A minimum direct gap of 0.51 eV, to within 0.09 eV, is sought among 8 crystals of space group I-42m. One candidate at a time is calculated with PBE in VASP 6.6.1.

Values of the mean nearest-neighbour distance are available for all candidates from earlier calculations. They are set out in the following table.

```
candidate,mean nearest-neighbour distance (Å)
SrZrAl2O6,2.00
ZnAg2SiS4,2.29
Zr2HfTiO8,1.99
CaZr2PbO6,2.20
BaHf2SnO6,2.22
Zr3HfO8,2.07
ZnAg2GeS4,2.35
Ag3PS4,2.27
```

Earlier results for crystals of space group I-42m show that a larger mean nearest-neighbour distance mostly goes with a smaller minimum direct gap. This is used to guide the choice of candidates. A first calculation is made for BaHf2SnO6, giving 2.80 eV. The value exceeds the target. Next, ZnAg2GeS4 is chosen for its larger mean nearest-neighbour distance (2.35 Å), and 0.49 eV is obtained. This crystal is accordingly taken as the one that was looked for, and no further crystals are examined.